We want to find the pressure at which H4CN2O (P-42_1m) has a volume per atom of 7.418 Å³, allowing a tolerance of 0.070 Å³. The calculations use rVV10 in VASP. Only the settings 0, 2, 4 and 6 GPa were available for the runs.

A first calculation at 2 GPa gives a value of 8.099 Å³. With the value too high, the choice of the next setting follows from the fact that pressure lowers the volume per atom. Accordingly, 6 GPa is tried next, and it yields 7.402 Å³. Since this matches the target of 7.418 Å³ within the tolerance, no further runs are needed.